The aim was to find the pressure at which the lattice parameter c of Ge2Sn2SeS3 (Pm) reached 6.8866 Å, within 0.0100 Å. This was answered with PBEsol calculations in GPAW 26.7.0. Only the settings 0, 2, 4 and 6 GPa were available for the runs.

A first run at 0 GPa gave 7.0256 Å. The value so far was too high. Since pressure usually shortens the lattice parameters, the next run used 2 GPa, which gave 6.8843 Å. The value lay within the tolerance, which ended the search. Interpolation between the runs put the exact value of 6.8866 Å at about 1.97 GPa.